### Search over biaxial strain in the (100) plane for a wanted density of Ca2AgSn (Amm2)

Calculations with PBEsol in GPAW were used to find the biaxial strain in the (100) plane at which Ca2AgSn (Amm2) has a density of 4.610 g/cm³, within 0.010 g/cm³. The answer has to be looked for among -1.2, 0, +1.2 and +2.4 %, since runs are possible at these settings only.

First, a run at 0 % was made, giving 4.686 g/cm³.

So far the value is too high. The next setting, +1.2 %, was picked on the side indicated by the fact that stretching a crystal usually lowers its density, and it gave 4.610 g/cm³.

With this result the target of 4.610 g/cm³ is reached within the tolerance, and the search was ended after two runs.